# Finding the biaxial strain in the (10-10) plane that gives Hf8O13 (R-3) a desired density

The question here is at which biaxial strain in the (10-10) plane the density of Hf8O13 (R-3) reaches 9.006 g/cm³, within 0.010 g/cm³. Calculations with PBE in VASP are used to answer it. Calculations are available only at the following settings: -1.6, -0.8, 0, +0.8 and +1.6 %.

At 0 %, the first run gives 9.143 g/cm³. With the result too high, we can rely on a simple physical fact: stretching a crystal usually lowers its density. The setting that this suggests next is +0.8 %, and it gives 9.072 g/cm³.

The last two runs, joined by a straight line, suggest about +1.54 %. We therefore try +1.6 %, the nearest available setting, which gives 9.001 g/cm³. This is close enough to 9.006 g/cm³ to end the search, which took three runs in total.